The question is at which strain along [100] under uniaxial stress the uniaxial stress of Ba2CaNb3O9 (Cmmm) reaches 4.1 GPa, within 0.4 GPa. We answer it with PBEsol calculations in the unnamed code. The set of possible runs is limited to -2, -1, +1 and +2 %.

So first we try -1 %. That gives -2.1 GPa.

The current value is too low. It is known that more stretching needs more tensile stress. Following that, the next setting is +2 %, with a result of 4.1 GPa. This result is within the tolerance, which ends the search.